## Pressure and the mean nearest-neighbour distance of Cs2InCuI6 (Fm-3m)

At which pressure does the mean nearest-neighbour distance of Cs2InCuI6 (Fm-3m) come to 3.10 Å, within a tolerance of 0.01 Å? This is established through calculations with MACE-MPA-0+D3(BJ) using MACE 0.3.16. For this purpose, computations are limited to the values 0, 1, 2 and 4 GPa.

A first calculation is carried out at 1 GPa and returns 3.05 Å. The result so far is too low. The relation that pressure usually brings the atoms closer together determines the side on which the search continues, and the calculation at 0 GPa yields 3.10 Å. The result is therefore close enough to the target of 3.10 Å, and the search ends after two runs.